The aim is to find the strain along [010] under uniaxial stress at which MnCu3 (Cmmm) has a uniaxial stress of 0.244 GPa to within 0.040 GPa. Each run is a SevenNet-0 calculation in SevenNet 0.13.0. The accessible settings are limited to -1.5, -0.75, +0.75 and +1.5 %.

The search begins at -0.75 %, with a result of -0.123 GPa. Because more stretching needs more tensile stress, a value that is too low points to +0.75 % as the next setting. That run gives 0.161 GPa. A straight line through the two latest results crosses the target at roughly +1.19 %. With +1.5 % as the nearest available setting, the run gives 0.382 GPa. The search ends without a match. The results at +0.75 % and +1.5 %, which are neighbours among the available settings, bracket 0.244 GPa, yet both fall outside the tolerance. +0.75 % comes closest, at 0.161 GPa. Linear interpolation puts the target near +1.03 %.